**A target formation energy among crystals of space group Cm that contain phosphorus**

Which of 10 crystals of space group Cm that contain phosphorus has a formation energy of -0.89 eV/atom, within 0.02 eV/atom? The formation energy is calculated with PBE in SIESTA 5.4.2, one candidate at a time. Each candidate's volume per atom is already known from earlier calculations, as listed below.

```
candidate      volume per atom (Å³)
Al8AsP7                        21.4
AlGa2P3                        21.2
Ta2Nb2AsP3                     16.4
Ga8AsP7                        21.6
Al4In3As6P                     25.8
Al2In3Sb2P3                    27.9
In8AsP7                        27.2
Al2GaIn3As3P3                  25.3
Al5GaAs3P3                     22.5
GaIn5As4P2                     27.9
```

For crystals of space group Cm that contain phosphorus, earlier results link a larger volume per atom to a higher formation energy in most cases, which helps pick the next candidate.

For Al2In3Sb2P3, the first candidate, the formation energy comes out as -0.25 eV/atom.

Since the value is too high, Ta2Nb2AsP3 is tried next for its smaller volume per atom of 16.4 Å³. It gives -0.88 eV/atom.

The result lies within the tolerance, so this is the crystal being sought.